Si4Ge4Sn3Pb (Cm): the strain along [010] under uniaxial stress that gives a chosen uniaxial stress

The uniaxial stress of Si4Ge4Sn3Pb (Cm) should reach 0.52 GPa within 0.10 GPa. The strain along [010] under uniaxial stress is varied to find the point. Method: r2SCAN, program: VASP 6.6.1. The choice is limited to -1, -0.5, +0.5 and +1 %. Runs at other settings are not possible.

Run 1, at -1 %: -1.11 GPa. More stretching needs more tensile stress. The value so far is too low. So +0.5 % is tried next. It gives 0.55 GPa. This is close enough. The search is complete after two runs. Interpolation between the runs puts exactly 0.52 GPa at about +0.473 %.